The aim is the biaxial strain in the (0001) plane at which Al10WMo (P312) has an in-plane stress of -6.18 GPa, within 0.60 GPa. Runs with PBEsol in VASP are used to find it. Runs are available only at -2, -1, +1 and +2 %.

At +2 %, the first result is 5.17 GPa. It is known that more stretching needs more tensile stress. The value so far being too high, +1 % was chosen next and gave 2.74 GPa.

By a straight line through the two latest values, the target lies at about -2.7 %. At -2 %, the nearest setting, the result is -6.49 GPa. With -6.49 GPa at -2 %, the target of -6.18 GPa is met after three runs.